Finding the share of Mg replaced by Al that gives Mg (hcp) a desired lattice parameter a

Suppose we need the lattice parameter a of Mg (hcp) to be 2.8616 Å, within 0.0100 Å. Calculations with MEAM in LAMMPS tell us which share of Mg replaced by Al achieves this. Calculations are available only at the following settings: 0, 37.5, 87.5 and 100 %.

A first calculation at 0 % yields 3.2090 Å. Starting at the limit of the range, the first run gave too high a value. The remaining settings all lie on one side of it. Of these, 87.5 % comes next. Its run gives 2.8840 Å.

The last step went the right way but not far enough, so we go on to 100 %, which gives 2.8326 Å. The search ends without a match. The target of 2.8616 Å lies between the results for 87.5 % and 100 %, two neighbouring settings, yet neither is close enough. Of the two, 87.5 % comes nearest, with 2.8840 Å. Interpolating linearly between them places the target at roughly 93 %.